## Exercise: matching a c-axis thermal expansion coefficient at 300 K within a set of crystals that contain tantalum

Suppose a c-axis thermal expansion coefficient at 300 K of 5.5 ×10⁻⁶/K is required, within 0.5 ×10⁻⁶/K. Which of 11 crystals that contain tantalum provides it? We calculate candidates one at a time, using UPET with PET-OMAD-S.

The shear modulus of each candidate is known from earlier calculations and is listed in the table below.

```json
[
  {"candidate": "Ta2MoN3 (P-6m2)", "shear modulus (GPa)": 182.9},
  {"candidate": "TaNb2N3 (R32)", "shear modulus (GPa)": 192.9},
  {"candidate": "Hf2TaC3 (P-3m1)", "shear modulus (GPa)": 173.5},
  {"candidate": "TaAl3 (I4/mmm)", "shear modulus (GPa)": 82.8},
  {"candidate": "HfTaC2 (R-3m)", "shear modulus (GPa)": 170.6},
  {"candidate": "Ta3NbC4 (P4/mmm)", "shear modulus (GPa)": 150.4},
  {"candidate": "TaNi3 (I4/mmm)", "shear modulus (GPa)": 106.9},
  {"candidate": "TaC (WC type)", "shear modulus (GPa)": 128.7},
  {"candidate": "TaNbMo2 (P4/mmm)", "shear modulus (GPa)": 54.9},
  {"candidate": "TiTaC2 (P4/mmm)", "shear modulus (GPa)": 171.1},
  {"candidate": "TaVN2 (P-6m2)", "shear modulus (GPa)": 215.4}
]
```

For crystals that contain tantalum, a higher shear modulus mostly goes with a smaller c-axis thermal expansion coefficient at 300 K, as earlier results show. We use this to choose.

We begin with TaAl3 and obtain 15.9 ×10⁻⁶/K. To bring the result down, the search picks a crystal with a higher shear modulus: TaNb2N3 (192.9 GPa). It gives 4.6 ×10⁻⁶/K. From a linear estimate, the target corresponds to a shear modulus near 184.1 GPa. The closest remaining crystal is Ta2MoN3, at 182.9 GPa, and its result is 5.6 ×10⁻⁶/K. With this crystal the search ends after three runs.